## Density of MnCoNiPd (Pmmm) as a function of biaxial strain in the (100) plane

The question is at which biaxial strain in the (100) plane the density of MnCoNiPd (Pmmm) comes to 9.23 g/cm³ to within 0.01 g/cm³. It is answered by calculations with PBE in Quantum ESPRESSO. The available settings are limited to -3, -2, -1 and 0 %, and each run uses one of these.

The first run is made at 0 % and gives 9.10 g/cm³. At this stage the result is too low, and stretching a crystal usually lowers its density. Setting −1 % is therefore run next. It gives 9.17 g/cm³. Drawing a straight line through the two latest results puts the target near −1.9 %, so the next run is at −2 %. It gives 9.23 g/cm³. This is within the tolerance, and the search ends.

Each of the runs described is set out in the table that follows, in the order performed.

```
strain (%)	density (g/cm³)
0	9.10
-1	9.17
-2	9.23
```